Matching a target transverse speed of sound within crystals of space group P3m1 that contain arsenic

The search covers 15 crystals of space group P3m1 that contain arsenic. The goal is a transverse speed of sound of 2.544 km/s within 0.040 km/s, calculated for each candidate in turn with PET-MAD-S 1.6 in UPET 0.3.1. You start from the known mean atomic masses of the candidates, listed below.

| candidate | mean atomic mass (u) |
|---|---|
| BeGeAs2 | 58 |
| In3As2P | 88 |
| AlGa3Bi2As2 | 100 |
| Al3GaSb2As2 | 68 |
| Al2InAsP4 | 46 |
| Al4Sb2AsP | 57 |
| Al2Ga2SbAs3 | 67 |
| GaInSbAs | 95 |
| Nb4As3C | 76 |
| AlGa7Sb4As4 | 81 |
| In2AsP | 84 |
| AlGa5As2P4 | 54 |
| Ga3InSb2As2 | 90 |
| AlIn2SbAs2 | 88 |
| ZnSnAs2 | 83 |

The choice follows a trend from earlier results for crystals of space group P3m1 that contain arsenic. Where the mean atomic mass is higher, the transverse speed of sound is mostly lower. The search begins with Nb4As3C. The calculation yields a transverse speed of sound of 3.624 km/s. The result lies above the target. You move to a higher mean atomic mass and pick GaInSbAs (95 u), which yields 2.270 km/s. Joining the last two results by a straight line, you expect the target at a mean atomic mass of about 91 u. You pick Ga3InSb2As2, at 90 u, and get 2.304 km/s. The result lies below the target. You move to a lower mean atomic mass and pick AlGa7Sb4As4 (81 u), which yields 2.558 km/s. The value is close enough to 2.544 km/s, so this crystal is the answer.